For Ge3SnO8 (Cmmm), the strain along [010] under uniaxial stress is varied until the band gap reaches 1.281 eV within 0.010 eV, with each run calculated by PBE+D3 in VASP. The calculations used crystal structures that had been relaxed beforehand with PBEsol. At settings other than -2.4, -1.2, 0, +1.2 and +2.4 %, no runs could be done.

At +1.2 %, the first calculation gives 1.166 eV. Too low so far, and with only one run the direction is not known. A second run at +2.4 % gives 1.116 eV.

A linear estimate from the last two runs puts the target at about -1.6 %, so the next run is at -1.2 %, the nearest setting available. It gives 1.278 eV. This is within the tolerance, so the search ended after three runs.